This example searches 10 crystals that contain titanium for a density of states near the Fermi level of 0.588 states/eV per atom, within 0.030 states/eV per atom. Using Quantum ESPRESSO 7.5 with PBE, we calculate the candidates one by one. The following table shows the volume per atom of the candidates, as found in earlier calculations.

\begin{tabular}{lrr}
\hline
candidate & structure & volume per atom (Å³) \\
\hline
TiPbN2 & R-3m & 13.23 \\
TiBeB & P-6m2 & 9.76 \\
TiCo2 & cubic Laves & 12.32 \\
TiNbCu2 & Pmm2 & 14.85 \\
TiAu3 & I4/mmm & 17.33 \\
TiNiSi2 & P4/mmm & 12.86 \\
TiFeO3 & Cmcm & 9.90 \\
TiFePdSi2 & I-4m2 & 14.26 \\
ZrTi4N5 & I4/mmm & 10.19 \\
Zr2TiAl & Heusler & 19.97 \\
\hline
\end{tabular}

In earlier results for crystals that contain titanium, the volume per atom and the density of states near the Fermi level have mostly risen together, so that a larger volume per atom usually means a higher density of states near the Fermi level. We follow this pattern when choosing the next candidate.

Our first choice is TiPbN2, and its density of states near the Fermi level turns out to be 0.152 states/eV per atom.

As the value falls short of the target, a crystal with a larger volume per atom is chosen next. This is TiAu3, at 17.33 Å³, and the result is 0.751 states/eV per atom.

Too high. TiNbCu2, with a smaller volume per atom of 14.85 Å³, comes next. It yields 0.737 states/eV per atom.

This is above the target. A smaller volume per atom should help. TiFePdSi2 has a volume per atom of 14.26 Å³, and its result is 0.668 states/eV per atom.

After four runs, it is worth taking stock. The rule behind the search, together with the values computed so far, places the wanted volume per atom between 13.23 Å³ and 14.26 Å³. None of the candidates left to try has a value in that interval, so the search stops at this point. Of the crystals computed, TiFePdSi2 came closest, at 0.668 states/eV per atom.